Finding the strain along [001] under uniaxial stress that gives NiSi (Pmmn) a target maximum zone-centre phonon frequency without LO shift

Using PBEsol in SIESTA, the strain along [001] under uniaxial stress was adjusted from run to run to bring the maximum zone-centre phonon frequency without LO shift of NiSi (Pmmn) to 506.80 cm⁻¹, within 4.00 cm⁻¹. The available settings are limited to -4.5, -3, -1.5 and 0 %.

A first calculation at 0 % returns 427.24 cm⁻¹. An undershoot at the very first run, which used the outermost setting, leaves a single direction open. Moving one step in that direction, to −3 %, gives 475.39 cm⁻¹. Drawing a straight line through the last two results puts the target near −5.0 %. At −4.5 %, the nearest setting available, the value is 504.35 cm⁻¹. That lies close enough to 506.80 cm⁻¹, and the search stops after three runs.